Control of the density of ScGaCu2O4 (P-3m1) by pressure

The question was at which pressure the density of ScGaCu2O4 (P-3m1) comes to 5.8 g/cm³, within 0.1 g/cm³. We answered it with PBEsol calculations in the unnamed plane-wave code. Runs can be performed at 0, 3, 6 and 12 GPa, and at no other setting.

The initial run at 0 GPa resulted in 5.4 g/cm³. So far the result is too low. It is known that pressure raises the density. The search therefore moves to 3 GPa. There the value is 5.5 g/cm³. A linear estimate from the last two runs places the target near 12.0 GPa. We used the nearest available setting, 12 GPa, and obtained 5.8 g/cm³. This meets the tolerance. In total, the search required three runs.